Screening crystals of space group C2/c that contain oxygen for a target shear modulus

Among 14 crystals of space group C2/c that contain oxygen, a crystal with a shear modulus of 19 GPa, within 2 GPa, is sought. The candidates are calculated individually with MACE-MPA-0 in MACE.

Values of the volume per atom, known from earlier calculations, are listed for all candidates below.

| candidate | volume per atom (Å³) |
|---|---|
| Y2C2N4O | 12.606 |
| MgTiO3 | 12.917 |
| NaFeSn2O6 | 14.370 |
| BaNaCuO2 | 17.943 |
| LaBiO4 | 15.259 |
| Li2PbO2 | 15.069 |
| NaLiAg2O2 | 14.813 |
| CuAg2O3 | 13.546 |
| LiZn2O3 | 9.603 |
| Zn3As2O8 | 15.120 |
| NbAg3O4 | 16.717 |
| Na2LiAgO2 | 15.383 |
| ScNbO4 | 11.461 |
| HfSi2O6 | 12.957 |

Earlier results for crystals of space group C2/c that contain oxygen show that those with a larger volume per atom mostly have a lower shear modulus. This relation guides the choice of the next candidate. For the first candidate, Na2LiAgO2, the shear modulus comes out as 10 GPa. The result is too low, so a crystal with a smaller volume per atom is taken next: NaLiAg2O2, with a volume per atom of 14.813 Å³. It gives 18 GPa. With this result inside the tolerance, the crystal is identified and the search stops.